At which share of Te replaced by Se does the lattice parameter c of Sb2Te3 (R-3m) reach 9.813 Å, within 0.030 Å? Calculations with PET-OMat-S+D3(BJ) in UPET answer this. Runs are possible only at 0, 33.3, 66.7, 83.3 and 100 %.

The calculation at 33.3 % comes first. It gives 10.142 Å. This is too high. One run does not show which way to go. So a second run is made at 0 %. It gives 10.335 Å. Draw a straight line through the last two results. It meets the target near 90 %. So the next run is at 83.3 %, which gives 9.827 Å. The value lies within the tolerance, so we stop.